# Screening crystals that contain ruthenium for a target density

Calculations with r2SCAN in the unnamed plane-wave code are carried out on 17 crystals that contain ruthenium, one at a time, to find one with a density of 9.1 g/cm³, within 0.4 g/cm³. Each candidate is listed below together with its mean atomic mass, which is already known.

```
candidate      structure  mean atomic mass (u)
TaAlRhRu            P4mm                 103.0
Zr2CoNi2RuSi4       C222                  57.2
Ti3AlRu2          P4/mmm                  62.1
Al6CoNiRu           Imm2                  42.3
Al6PtRu5            C2/m                  71.9
TiAl2Ru            F-43m                  50.7
Ca2TiRuO6           I4/m                  32.5
Ti2RuSi2          P4/mbm                  50.6
Ru2SiGe           P4/mmm                  75.7
HfRu2Ge           P4/mmm                 113.3
Zr2RuN3            P-3m1                  54.3
RuW              WC type                 142.5
NbRuPb2O6         P4/mmm                  70.4
TaRhRu2           P4/mmm                 121.5
Sc3HfRu8             R3m                  93.5
In3Ru2Pb            Pmmm                 125.6
Ti2NiRuSi2        P2_1/m                  51.9
```

In earlier results for crystals that contain ruthenium, those with a higher mean atomic mass have mostly shown a higher density. The search makes use of this relation when selecting candidates.

Starting with Ti2NiRuSi2, the result obtained is 6.3 g/cm³. The value lies below the target. The search therefore moves to Al6PtRu5, whose mean atomic mass of 71.9 u is higher, and obtains 8.9 g/cm³. The value agrees with the target of 9.1 g/cm³ within the tolerance, so this crystal is the one being looked for.